# How to set the volume per atom so that Al (fcc) reaches a chosen pressure

To find the volume per atom that brings the pressure of Al (fcc) to -2.9 GPa (within 0.5 GPa), I ran a series of RPBE calculations with VASP. You can't pick an arbitrary value here. Runs are possible only at 16.188, 16.789, 16.808, 17.461 and 18.804 Å³.

The first run, at 16.789 Å³, gives -0.1 GPa. At this point the result is too high. The physics helps here: a smaller volume means a higher pressure. So 17.461 Å³ is the sensible next step, and it returns -2.8 GPa. That is within the tolerance, so the search stops here.